Question: at what share of S replaced by Se is the band gap of LiGaS2 (I-42d) equal to 3.712 eV, within 0.050 eV? Method: HSE06 calculations with the unnamed plane-wave code. Before these calculations, the structures had been relaxed with a different method, r2SCAN. The choice is limited to 0, 25, 50, 75 and 100 %, the only settings at which runs can be made.

Start with 0 %: the result is 4.219 eV. The first result, taken at an end of the range, was too high. That leaves settings on one side only, so we go on with 25 %, which yields 3.909 eV. From the last two runs, a linear estimate puts the target at about 41 %. At 50 %, the nearest available setting, the result is 3.680 eV. That is close enough to 3.712 eV, so we stop.

Here are all the runs from this text, in the order they were carried out.

| share replaced (%) | band gap (eV) |
|---|---|
| 0 | 4.219 |
| 25 | 3.909 |
| 50 | 3.680 |